**Crystals of space group Pm that contain oxygen screened for a target density**

Which of 11 crystals of space group Pm that contain oxygen has a density of 4.76 g/cm³, within 0.10 g/cm³? To answer this, the density was calculated for one candidate at a time with SevenNet-l3i5 in SevenNet 0.13.0.

The table that follows gives the mean atomic mass of each candidate, known in advance.

<table>
<tr><th>candidate</th><th>mean atomic mass (u)</th></tr>
<tr><td>ZrHfSn2O8</td><td>52.9</td></tr>
<tr><td>MgZn3O4</td><td>35.6</td></tr>
<tr><td>Hf4Te3SO20</td><td>51.7</td></tr>
<tr><td>ScAl3O6</td><td>22.2</td></tr>
<tr><td>La3YO6</td><td>60.2</td></tr>
<tr><td>Lu3AlO6</td><td>64.8</td></tr>
<tr><td>Si2GeSnO8</td><td>31.3</td></tr>
<tr><td>AlGa3O6</td><td>33.2</td></tr>
<tr><td>MgHg3O4</td><td>86.3</td></tr>
<tr><td>BaCdSeO</td><td>86.2</td></tr>
<tr><td>MgCd3O4</td><td>53.2</td></tr>
</table>

In earlier results for crystals of space group Pm that contain oxygen, a higher mean atomic mass usually came with a higher density. Candidates were selected with this in mind.

The first candidate is La3YO6, with a calculated density of 6.25 g/cm³.

As the value is above the target, MgZn3O4 is chosen next for its lower mean atomic mass of 35.6 u, and it gives 4.77 g/cm³.

The search thus ends with this crystal, which meets the target within the tolerance.